At which biaxial strain in the (010) plane does the volume per atom of AlIn6As6P (Cm) come to 27.695 Å³, within 0.050 Å³? Calculations with PBEsol in VASP answer the question. For this question, the data set offers runs at -1, 0, +1 and +2 % and nowhere else.

At −1 %, the first calculation yields 26.610 Å³. Because the value is too low and stretching a crystal usually gives it more volume, the search chooses 0 % next. That run returns 26.953 Å³.

The last two runs, joined by a straight line, point to about +2.2 %. The closest available setting, +2 %, gives 27.674 Å³. The target, 27.695 Å³, is reached within the tolerance, and the search stops.